We sought the share of Cu replaced by Au at which the lattice parameter b of Mn3Cu3Sn2 (Amm2) reached 5.61 Å to within 0.02 Å, using MACE-MPA-0 calculations in MACE. The search was limited to the settings for which runs were possible, namely 0, 33.3, 66.7 and 100 %.

A first run at 66.7 % gave 5.86 Å. The result exceeded the target. To find the direction, a second run followed at 100 %, which gave 6.26 Å.

From a straight line through the last two points, the target lay at about 46 %. The run at 33.3 %, the nearest setting, gave 5.65 Å. The direction was right but the step too small, so we tried 0 %. This gave 5.56 Å. No available setting reached the target of 5.61 Å within the tolerance. It lay between the results for the neighbouring settings 0 % and 33.3 %, of which 33.3 % was closer at 5.65 Å. Drawing a straight line between the two gave about 19 %.